Biaxial strain in the (100) plane needed for Li2AgCl3 (Immm) to reach a target minimum direct gap

Calculations with PW91 in ABINIT were run to find the biaxial strain in the (100) plane that brought the minimum direct gap of Li2AgCl3 (Immm) to 3.521 eV within 0.009 eV. Before these calculations, all structures were relaxed with PBEsol. The calculations could be set up at 0, +0.8, +1.6 and +2.4 % and at no other settings.

The first run, at 0 %, gave 3.640 eV.

The search started from an end setting, where the value was found to be too high. This left settings on one side only. +0.8 % followed and yielded 3.582 eV.

The last two runs, joined by a straight line, indicated about +1.64 %. At +1.6 %, the closest available, the result was 3.523 eV.

That value lay within the tolerance, and the search was closed.